The volume per atom of Zr2Hf2NbN5 (I4/mmm) was to be brought to 11.155 Å³, within 0.020 Å³, by choice of the pressure. The runs used PET-OMAD-S in UPET. The set of settings was fixed in advance at 0, 2.5, 5 and 10 GPa, so runs could be made at these values only.

The run at 0 GPa came first and gave 11.364 Å³. The value so far was too high. Since pressure lowers the volume per atom, the next run used 2.5 GPa, which gave 11.259 Å³. The last two runs, joined by a straight line, met the target near 5.0 GPa. The next run used 5 GPa, as near as was available, and gave 11.156 Å³. This was within the tolerance, and the search ended after three runs.